We sought the strain along [001] under uniaxial stress at which the transverse strain of V5SiB2 (I4/mcm) reaches 0.53 %, within 0.05 %, using MACE-MPA-0 calculations in MACE. Only the settings -2, -1, +1 and +2 % are accessible in the present set of runs.

Our initial setting of +1 % gives −0.24 %. At this stage the result was too low. It is known that a crystal that is stretched in one direction usually shrinks across it, so −2 % was chosen next, giving 0.51 %. This lies within the tolerance, and the search for 0.53 % ended after two runs.